The aim is to find which of 15 films that contain gallium has an electron affinity of 3.0 eV to within 0.1 eV. Candidates are taken one at a time and calculated with r2SCAN in GPAW 26.7.0. Structural relaxation was done beforehand with PBEsol.

The candidates and their band gap, as known from earlier calculations, are these:

```
candidate          crystal structure    film  band gap (eV)
Al2GaAs2P(11-20)                P3m1   4.0 Å           2.21
Ga5SbAs4(010)                   Imm2  10.2 Å           0.61
GaIn4P5(100)                    Imm2   4.1 Å           2.01
Ga3SbAs2(11-20)                 P3m1   8.2 Å           1.09
AlGa2P3(100)                   I-4m2   5.8 Å           0.68
Ga2PN(11-20)                    P3m1   7.0 Å           1.47
AlGaAsN(11-20)                  P3m1   7.1 Å           0.83
Cs2Ga2Br3Cl3(110)               Fmm2  15.0 Å           1.21
GaP(110)                 zinc blende   7.7 Å           1.49
GaInSbP(11-20)                  P3m1   6.3 Å           0.89
AlGaPN(11-20)                   P3m1   3.5 Å           2.90
AlGa2AsP2(100)                 I-4m2   3.9 Å           2.10
AlGa2As2P(100)                 I-4m2   4.0 Å           2.01
GaInAsP(11-20)                  P3m1   8.1 Å           1.73
Al2Ga3AsP4(010)                   Cm   5.8 Å           0.64
```

In films that contain gallium, as earlier results show, the electron affinity mostly decreases as the band gap becomes larger. This served as our guide in the search.

First we calculate AlGa2AsP2(100) and obtain 3.6 eV. To bring the value down, we take AlGaPN(11-20), which has a larger band gap (2.90 eV). This gives 3.0 eV. That matches the target of 3.0 eV, and the search stops after two runs.